### Selection by Young's modulus among crystals that contain hafnium

Target: a Young's modulus of 363.4 GPa within 10.0 GPa, among 16 crystals that contain hafnium. Each candidate is calculated in turn with PET-OMAD-S in UPET 0.3.1. Earlier calculations provide the formation energy of every candidate, listed below.

```
candidate,structure,formation energy (eV/atom)
Hf3Ti2MoN6,C2/m,-1.6639
Hf3TiC2N2,P4mm,-1.4829
Hf3W3C2N4,P321,-0.8622
ZrHfBe10,P6/mmm,-0.2392
HfGeSnC,P3m1,0.3976
Hf2Si3GeN8,Pm,-1.1085
HfNbSiC,R3m,-0.6691
Hf2Si4Ge3C3,P3m1,0.0608
HfTi5CN5,P3m1,-1.7892
Hf3Nb2CN4,R-3m,-1.5461
HfTa3B8,P6/mmm,-0.8136
HfPtSi,Pnma,-1.1684
SrHfC3N6,R3,-0.7107
Zr2Hf3N5,C2/m,-1.9617
ZrHf3Si4,Pm,-0.9303
Hf2TaVC2,Cm,-0.5896
```

For crystals that contain hafnium, earlier results link a higher formation energy mostly to a lower Young's modulus. The search uses this to choose candidates. Starting with HfPtSi gives 239.7 GPa. Since the value is too low, the search moves to a lower formation energy: HfTi5CN5 (-1.7892 eV/atom), giving 407.9 GPa. By a straight line through the last two results, the target lies at a formation energy of about -1.6250 eV/atom. Hf3Ti2MoN6 (-1.6639 eV/atom) is nearest and yields 366.0 GPa. This crystal meets the target 363.4 GPa within the tolerance and ends the search after three runs.